Screening crystals that contain yttrium for a given volume per atom

Which of 14 crystals that contain yttrium has a volume per atom of 11.870 Å³, within 0.700 Å³? The volume per atom is calculated with PET-OMat-S in UPET, one candidate at a time.

Candidates, with their mean atomic mass as already known:

```json
[
  {"candidate": "Na2YAuCl6", "structure": "Fm-3m", "mean atomic mass (u)": 54.46},
  {"candidate": "YAlGa2N4", "structure": "Pm", "mean atomic mass (u)": 38.92},
  {"candidate": "Y2ScInN4", "structure": "P2/m", "mean atomic mass (u)": 49.20},
  {"candidate": "YN", "structure": "P6_3/mmc", "mean atomic mass (u)": 51.46},
  {"candidate": "YCo3", "structure": "R-3m", "mean atomic mass (u)": 66.43},
  {"candidate": "CaY2Se4", "structure": "P2/m", "mean atomic mass (u)": 76.25},
  {"candidate": "YAl2InN4", "structure": "Pmmm", "mean atomic mass (u)": 39.21},
  {"candidate": "YSc2AlN4", "structure": "Pmm2", "mean atomic mass (u)": 32.73},
  {"candidate": "YAl8Fe4", "structure": "I4/mmm", "mean atomic mass (u)": 40.63},
  {"candidate": "YIr2ReSi2", "structure": "Cmmm", "mean atomic mass (u)": 119.29},
  {"candidate": "YAlAsP", "structure": "Pmm2", "mean atomic mass (u)": 55.45},
  {"candidate": "YH3C3O6", "structure": "R3m", "mean atomic mass (u)": 17.23},
  {"candidate": "YGaN2", "structure": "P-4m2", "mean atomic mass (u)": 46.66},
  {"candidate": "SrY2Si2", "structure": "P4mm", "mean atomic mass (u)": 64.32}
]
```

For crystals that contain yttrium, earlier results link a higher mean atomic mass to a larger volume per atom in most cases. Candidates are chosen with this in mind.

The first candidate is CaY2Se4. Its volume per atom comes out as 28.757 Å³. Above target, so the next candidate is YSc2AlN4, with a lower mean atomic mass of 32.73 u. It gives 11.757 Å³. This matches 11.870 Å³ within the tolerance. The search ends here.